Tuning the lattice parameter a of Al4GaAs5 (I-4) by share of As replaced by P

To find the share of As replaced by P at which the lattice parameter a of Al4GaAs5 (I-4) comes to 8.629 Å within 0.020 Å, we ran PBEsol calculations in VASP 6.6.1. Runs were only possible at 0, 20, 60, 80 and 100 %.

The search began at 0 %. The result was 8.978 Å. After the first run at the end of the range gave too high a value, the only settings left were on one side of it. We ran 20 % next. The result was 8.908 Å. The last two runs, joined by a straight line, pointed to about 100 %. The next run was at 100 %, the nearest available setting, and gave 8.641 Å. This was close enough to 8.629 Å, which ended the search after three runs.